The question here is at which biaxial strain in the (001) plane the minimum direct gap of MgZnAl4O8 (Cm) reaches 4.157 eV, within 0.007 eV. Calculations with r2SCAN in VASP 6.6.1 are used to answer it. Only the settings -1.5, -0.75, 0, +0.75 and +1.5 % can be used for the calculations.

At +0.75 %, the first calculation gives 4.049 eV.

That is below the target, but one point does not tell which way to go. A run at +1.5 % gives 4.011 eV.

A linear estimate from the last two runs puts the target at about -1.38 %. We run the nearest available setting, -1.5 %, and get 4.160 eV.

This meets the tolerance, and no further runs are needed.

A complete record of the runs, kept in the order in which they were made, is given below.

| strain (%) | minimum direct gap (eV) |
|---|---|
| 0.75 | 4.049 |
| 1.5 | 4.011 |
| -1.5 | 4.160 |